## Finding the share of Rh replaced by Ag that gives ScRh (CsCl type) a target longitudinal speed of sound

The aim of this search is to find the share of Rh replaced by Ag at which the longitudinal speed of sound of ScRh (CsCl type) reaches 4.78 km/s, within 0.05 km/s. Each run is a PBEsol calculation in VASP. Runs are available only at the following settings: 0, 25, 50, 75 and 100 %.

Starting at 50 %, the calculation returns 4.98 km/s. That is higher than needed. To find out which way to go, a second run is made at 25 %, with the result 5.00 km/s.

Since the value moved further from the target, the direction is reversed and the next run is at 75 %. The result is 4.80 km/s. This result is within the tolerance, so the search ends here.